Among 10 crystals of space group P-62m that contain boron, we look for one with an elastic constant C13 of 93.63 GPa ± 4.00 GPa. Candidates are calculated one by one with PET-OMat-S in UPET.

Each candidate's formation energy, as found in earlier calculations, is given in the table.

\begin{tabular}{lr}
\hline
candidate & formation energy (eV/atom) \\
\hline
Hf6Sn2B & -0.3652 \\
Ta6Si2B & -0.5009 \\
Zr6Sn2B & -0.4738 \\
Ti12Si4BC & -0.6336 \\
Ti6Sn2B & -0.4171 \\
Li6Si2B & 0.0441 \\
NbCoB & -0.5215 \\
NbRuB & -0.4997 \\
NbMnB & -0.5705 \\
TiCrB & -0.4468 \\
\hline
\end{tabular}

Since earlier results for crystals of space group P-62m that contain boron mostly pair a higher formation energy with a lower elastic constant C13, the search is guided by the formation energy.

First candidate: TiCrB, with 134.86 GPa. The value exceeds the target, so the choice moves to a higher formation energy. Hf6Sn2B (-0.3652 eV/atom) gives 96.10 GPa. That is the crystal we were looking for, found after two runs.